Here we search for the share of S replaced by Te that gives GeS (rock salt) a lattice parameter a of 5.88 Å, to within 0.03 Å. The calculations are done with PBE, using GPAW 26.7.0. The settings available to us are limited to 0, 25, 50, 75 and 100 %, so the search has to stay within these values.

To start, we run the calculation at 0 %. It gives 5.43 Å.

With 25 %, the next run gives 5.61 Å. We chose this setting because the first run, made at one end of the range, gave a value that was too low, which leaves only the settings on one side.

The value moved toward the target without reaching it. The next run goes further, to 50 %, and gives 5.76 Å.

The last two runs define a straight line, and that line reaches the target near 70 %. The closest setting on offer is 75 %. It gives 5.88 Å.

Because this is within the tolerance, the search is finished after four runs.